### Searching crystals that contain hafnium for a target band gap

The question here is which of 9 crystals that contain hafnium has a band gap of 5.42 eV, within 0.10 eV. The band gap is calculated with HSE06 in VASP, one candidate at a time. The structures used here are not relaxed with the same method. They were relaxed earlier with PBEsol.

The mean atomic mass of each candidate is already known and is listed below.

| candidate | structure | mean atomic mass (u) |
|---|---|---|
| BaSrZrHfO6 | F-43m | 59.07 |
| ZrHfSe2S2 | C2 | 81.96 |
| Ba2Hf2S3O3 | Fmmm | 77.58 |
| HfSiO4 | C2 | 45.10 |
| CaHf2PbO6 | Amm2 | 70.03 |
| HfMoS3 | P2_1/m | 74.12 |
| ZrHfGe2O8 | P2 | 45.25 |
| Mg4HfSnO8 | P2/m | 37.32 |
| HfGeO4 | P2_12_12 | 52.52 |

For crystals that contain hafnium, earlier results suggest that a higher mean atomic mass usually comes with a smaller band gap, and the search follows this.

First we calculate HfGeO4, which gives 4.90 eV.

Since the value falls short of the target, ZrHfGe2O8 was taken next because of its lower mean atomic mass of 45.25 u. The result is 5.37 eV.

The search therefore ends with this crystal.